# The maximum zone-centre phonon frequency without LO shift of MgZnCl4 (C2/m) as a function of biaxial strain in the (100) plane

The question addressed here is at which biaxial strain in the (100) plane the maximum zone-centre phonon frequency without LO shift of MgZnCl4 (C2/m) equals 312.84 cm⁻¹ to within 1.00 cm⁻¹. Calculations with PBE+D3(BJ) in the unnamed plane-wave code are used to answer it. The available runs are restricted to the settings -1.6, -0.8, 0, +0.8 and +1.6 %.

The search starts at −0.8 %, where the result is 331.15 cm⁻¹. The value is too high, but one run alone does not indicate the direction of change, so a second run follows at +0.8 %, giving 318.39 cm⁻¹.

A linear estimate from the last two runs places the target near +1.50 %. The closest setting available, +1.6 %, yields 312.20 cm⁻¹. The result agrees with the target of 312.84 cm⁻¹ within the tolerance, so no further run is needed.

Listed in chronological order, the runs were as follows.

```
strain (%)  max. phonon at Γ, no LO shift (cm⁻¹)
−0.8                                      331.15
0.8                                       318.39
1.6                                       312.20
```